Goal: a maximum atomic spin moment of 2.01 μB (within 0.02 μB) for Hf2CrN3 (P-3m1), to be reached by adjusting the biaxial strain in the (0001) plane. All runs used PBE in CP2K 2026.2. Only the settings 0, +1.5, +3 and +4.5 % were available for runs.

Started at +3 %. Result: 2.21 μB. Since the value was too high and one run gave no direction, the next run was placed at +4.5 %. Result: 2.01 μB. This result was close enough to the target of 2.01 μB, within the tolerance, and the search was finished.